### Determination of the pressure that gave Au (fcc) the wanted Young's modulus

The task was to find the pressure at which the Young's modulus of Au (fcc) reached 76.3 GPa, within 0.8 GPa. This was determined with PBEsol calculations in VASP. Only the settings 0, 1.5, 3, 4.5 and 6 GPa were available for runs.

The search started at 0 GPa, which gave 68.5 GPa. Since the first run was already at the limit of the range and gave too low a value, the remaining settings all lay in one direction. 1.5 GPa was selected next. Result: 72.7 GPa.

By linear estimate from the two latest runs, the target lay near 2.8 GPa. The next run used 3 GPa and gave 76.8 GPa. This was within the tolerance, and the search ended after three runs.